This section searches 14 crystals of three elements for one whose minimum direct gap is 1.476 eV, within 0.100 eV. Each candidate is calculated in turn with HSE06 in VASP 6.6.1. Structural relaxation had been done earlier, with PBEsol. Each candidate's mean atomic mass is known beforehand and is shown in the following table.

| candidate | structure | mean atomic mass (u) |
|---|---|---|
| K5LiSe3 | P-62m | 49 |
| Al2PN | Cm | 25 |
| AlGaO3 | R3m | 29 |
| MgSc2O4 | R3m | 25 |
| In2SbP | P-4m2 | 96 |
| AlGa2P3 | P3m1 | 43 |
| Si3Ge5Sn2 | C2 | 68 |
| Cs2TiCl6 | Fm-3m | 58 |
| AlGa2N3 | P-3m1 | 35 |
| LiInO2 | P4_12_12 | 38 |
| Si2PbN4 | Cc | 46 |
| Sr2PH | P3m1 | 52 |
| AgHF2 | R-3m | 37 |
| HfSiC2 | P6_3mc | 58 |

Since earlier results for crystals of three elements show that those with a higher mean atomic mass mostly have a smaller minimum direct gap, the mean atomic mass of each candidate offered a guide to where its minimum direct gap would lie. The search starts with AlGaO3, which gives a minimum direct gap of 4.795 eV. The result lies above the target. The next candidate therefore has a higher mean atomic mass: Si3Ge5Sn2, at 68 u, which gives 1.477 eV. With this, the search has found the crystal it was looking for after two runs.